Among 11 crystals that contain magnesium, which one has a band gap of 2.1 eV, within 0.1 eV? LDA calculations in SIESTA 5.4.2 are run for one candidate at a time.

The table below gives the volume per atom of every candidate. These values come from earlier calculations.

```
candidate   structure  volume per atom (Å³)
Mg2AlGa3O8       R-3m                10.087
MgZnSe2          R-3m                19.114
MgHgPBr           R3m                26.984
MgZn3O4            Cm                11.439
MgPbSe2          R-3m                24.121
Mg5TeSe2S2        R3m                25.706
MgCdSeS          P3m1                25.038
MgSiN2            R3m                10.660
Mg2In2HgSi         Pm                20.980
Mg5CdO6         P-6m2                11.770
MgTiO3         I4/mcm                10.088
```

For crystals that contain magnesium, earlier results indicate that the band gap is mostly smaller where the volume per atom is larger. The search uses this to decide which candidate to try.

1. Mg5CdO6 is calculated first. It gives 1.9 eV.
2. Too low. Next is a crystal with a smaller volume per atom, MgSiN2 at 10.660 Å³. Result: 1.6 eV.
3. The result for MgSiN2 moved away from the target, against the rule of thumb. So the volume per atom is not all that counts. The search goes on. To bring the result up, we choose Mg2AlGa3O8, whose volume per atom is smaller at 10.087 Å³. The calculation gives 3.6 eV.
4. The result is above the target. MgTiO3 has a larger volume per atom (10.088 Å³) and is tried next. It gives 2.1 eV.

This is the crystal searched for. The search ends.